Here's a search for the pressure at which In3Cu2 (C2/m) has a lattice parameter b of 3.14 Å (tolerance 0.01 Å). All runs are PET-MAD-S 1.6, done in UPET. The calculations can only be done at 0, 2.5, 5 and 7.5 GPa. Any answer has to come from that set.

At 7.5 GPa, the first calculation comes out at 3.08 Å. The current value is too low, and pressure usually shortens the lattice parameters. That makes 2.5 GPa the sensible next step. It gave 3.14 Å. Good enough, as it's inside the tolerance, and the search ends there.